**Finding the biaxial strain in the (001) plane at which Na3ClO (Pm-3m) reaches a target static permittivity**

Here the task is to find which biaxial strain in the (001) plane gives Na3ClO (Pm-3m) a static permittivity of 14.37, within 0.20, and r2SCAN calculations in the unnamed plane-wave code do the work. We're limited here, because the only settings available for a run are -2, -1, 0, +1 and +2 %.

Our opening run at 0 % yields 14.80.

Too high, but one run alone doesn't show the direction, so we try -1 % next and get 13.73.

What we end up with is a target, 14.37, caught between -1 % and 0 %, two adjacent settings whose results both miss it by more than the tolerance. Of the two, 0 % comes closer, giving 14.80, and a linear estimate between them places the target at about -0.4 %.